Search among sheets that contain magnesium for a given energy above the bulk

Target: an energy above the bulk of 0.557 J/m², within 0.010 J/m². Candidates: 10 sheets that contain magnesium. Method: MACE-MPA-0+D3(BJ) in MACE, one candidate at a time. Earlier calculations give the mean nearest-neighbour distance of every candidate. The values are listed below.

```
candidate          form  mean nearest-neighbour distance (Å)
MgSn3O4    single layer                                 2.10
MgI2           4 layers                                 2.92
MgPbO2     single layer                                 2.11
Mg4I5Br3   single layer                                 2.79
MgIn2Se4       2 layers                                 2.58
MgSn5O6    single layer                                 2.13
CaMg2I6    single layer                                 2.95
MgCdCl4        3 layers                                 2.54
MgCl2          4 layers                                 2.51
Mg2ZnCl6   single layer                                 2.49
```

The choice follows a trend seen in earlier results for sheets that contain magnesium. When the mean nearest-neighbour distance is larger, the energy above the bulk is mostly lower. We start with MgPbO2. It gives 0.506 J/m². Below the target, so we move to a smaller mean nearest-neighbour distance. MgSn3O4 has 2.10 Å and gives 0.558 J/m². This crystal meets the target of 0.557 J/m². The search ends here.